For GaAlSb2 (Cm), we look for the strain along [100] under uniaxial stress at which the density comes to 4.81 g/cm³ within 0.01 g/cm³. All runs use PET-OMAD-S and are done in UPET. Runs can be done at 0, +1.2, +2.4 and +3.6 %, but not at any setting in between or beyond.

The search begins at 0 %, with a result of 4.90 g/cm³. The value we have is too high, and we know that stretching a crystal usually lowers its density. That points us to +1.2 %. This run gives 4.87 g/cm³.

A linear estimate from the last two runs points to about +3.6 %. We use +3.6 %, the nearest setting we can run, and obtain 4.80 g/cm³. That falls close enough to 4.81 g/cm³, and the search is done.